Finding the biaxial strain in the (0001) plane at which GaSe (R3m) reaches a target band gap

Sought: the biaxial strain in the (0001) plane that brings the band gap of GaSe (R3m) to 0.7 eV, within 0.1 eV. Each run uses LDA in GPAW 26.7.0. Runs are restricted to -1.2, 0, +1.2 and +2.4 %, and the search is confined to these settings.

First, -1.2 %: the run gives 1.0 eV.

The opening run, at the extreme setting, gave a value above the target. That leaves settings on a single side, and 0 % came next, with a result of 0.7 eV. This is within the tolerance. The search is complete after two runs.